### Screening crystals with the cubic perovskite structure for bulk modulus

Which of 12 crystals with the cubic perovskite structure has a bulk modulus of 193.6 GPa, within 6.0 GPa? Candidates are calculated one after another with PBEsol in VASP. Below, the volume per atom of each candidate is given as found in earlier calculations.

```
candidate  volume per atom (Å³)
SrMnO3                    10.89
KTaSe3                    25.74
CsPbF3                    22.25
CaZrO3                    13.79
MgSnO3                    12.70
NaZnF3                    12.77
BaZrO3                    14.63
BaTaO3                    13.51
KPbF3                     21.66
KSnF3                     20.09
MgAgF3                    11.93
SrZrO3                    14.13
```

In earlier results for crystals with the cubic perovskite structure, crystals whose volume per atom is larger mostly had a lower bulk modulus. The search follows this rule within the family.

A first calculation, for KTaSe3, yields 73.0 GPa. With the result too low, BaZrO3 is chosen for its smaller volume per atom of 14.63 Å³. It returns 163.4 GPa. On a straight line through the previous two results, the target falls at a volume per atom of about 10.92 Å³. Next is SrMnO3 (10.89 Å³), giving 190.2 GPa. This is the crystal the search was looking for, found after three runs.